Searching films that contain nitrogen for a wanted ionisation energy

Here is how I searched 11 films that contain nitrogen for an ionisation energy of 5.75 eV, within 0.10 eV. The runs used PBEsol in GPAW, one candidate at a time.

Below is what earlier calculations give for the band gap of each candidate.

| candidate | crystal structure | film | band gap (eV) |
|---|---|---|---|
| Zn2NCl(010) | Pna2_1 | 3.6 Å | 1.94 |
| Al3AsPN(11-20) | P3m1 | 3.7 Å | 1.69 |
| Sr2CN2Cl2(010) | C2/m | 4.2 Å | 3.32 |
| ZnSiN2(11-20) | P3m1 | 9.1 Å | 1.12 |
| YSc2InN4(100) | I-4m2 | 11.6 Å | 1.00 |
| ZrSiN2F2(010) | Fdd2 | 4.9 Å | 2.55 |
| ScAlN2(11-20) | R-3m | 6.1 Å | 1.20 |
| ZrNF(110) | half-Heusler | 3.6 Å | 3.52 |
| In3As2N(100) | Imm2 | 6.0 Å | 0.64 |
| Y4InN5(010) | Immm | 7.3 Å | 0.76 |
| BN(11-20) | wurtzite | 7.6 Å | 3.93 |

Earlier results for films that contain nitrogen show that those with a larger band gap mostly have a higher ionisation energy. I used that to pick the next candidate.

I started with ScAlN2(11-20), which gave 3.85 eV.

That falls short. A crystal with a larger band gap should help, so I ran Sr2CN2Cl2(010), whose band gap is 3.32 eV. It gave 5.27 eV.

The value was too low, so the next candidate needed a larger band gap. BN(11-20) has 3.93 eV. Its result was 6.57 eV.

The last two results, on a straight line, call for a band gap near 3.55 eV. Among the remaining crystals, ZrNF(110) is closest with 3.52 eV. Its result was 5.66 eV.

This one fits, so I stopped here.